At which pressure does the lattice parameter a of MnB (Pnma) reach 5.327 Å, within 0.002 Å? Runs with PBEsol in VASP answer this. The choice is limited to 0, 1.5, 3 and 4.5 GPa, since calculations are possible at these settings and at no others.

A first run at 0 GPa yields 5.361 Å.

It is known that pressure usually shortens the lattice parameters. Because the current value is too high, the next run used 3 GPa and obtained 5.339 Å.

By a straight line through the last two runs, the target lies at about 4.6 GPa. Taking the nearest setting, 4.5 GPa, the result is 5.328 Å.

This is within the tolerance. The search is complete after three runs.